**Setting the shear strain between [0001] and [11-20] to reach a chosen mean nearest-neighbour distance in Ti2CN (R-3m)**

For Ti2CN (R-3m), we search for the shear strain between [0001] and [11-20] that brings the mean nearest-neighbour distance to 2.0467 Å. A result within 0.0040 Å counts as a match. The method is GFN1-xTB, and the program is tblite. Only the following settings are possible for the runs: 0, +2.25, +4.5 and +6.75 %.

At +2.25 %, the first run gives 2.0948 Å. This is too high. One run does not show which way to go. So we make a second run at +4.5 %. It gives 2.0710 Å. The last two runs give a linear estimate of about +6.8 %. The nearest available setting is +6.75 %. It gives 2.0472 Å. So the target of 2.0467 Å is met within the tolerance. It took three runs.